## Tuning the lattice parameter b of OsAsP (Pmn2_1) by pressure

Here the pressure is varied until the calculated lattice parameter b of OsAsP (Pmn2_1) lies within 0.002 Å of 5.331 Å. All runs use MACE-MPA-0 in MACE. The available settings are 0, 2, 4, 6 and 8 GPa, and runs at any other setting are not possible.

The initial run is made at 0 GPa and returns 5.363 Å. It is known that pressure usually shortens the lattice parameters. With the value so far too high, the workflow continues on the side this indicates and calculates 2 GPa, which yields 5.351 Å. A straight line through the last two runs reaches the target at about 5.3 GPa. The nearest available setting is 6 GPa, which gives 5.331 Å. This meets the target within the allowed tolerance, and the search ends with three runs in total.

The table below lists every run described above, in the order in which it was made.

```
pressure (GPa)  b (Å)
0               5.363
2               5.351
6               5.331
```